## Tuning the effective electron mass of TiSi3C4 (P3m1) by strain along [11-20] under uniaxial stress

For TiSi3C4 (P3m1), the strain along [11-20] under uniaxial stress giving an effective electron mass of 1.466 mₑ, within 0.005 mₑ, is located through GFN1-xTB calculations in tblite 0.8.0. Only the following settings are available for runs: -4.5, -3, -1.5 and 0 %.

The first run, at 0 %, gives 1.373 mₑ. The opening run at the end of the available range fell short of the target. With one side excluded, −1.5 % is tried next. It gives 1.433 mₑ. The last two runs, joined by a straight line, meet the target at roughly −2.3 %. The next run is at −3 %: 1.434 mₑ. The last step went the right way but not far enough. The next run, at −4.5 %, gives 1.467 mₑ. The target is met within the tolerance, which ends the search. Exactly 1.466 mₑ corresponds to roughly −4.45 %, by interpolation between the runs.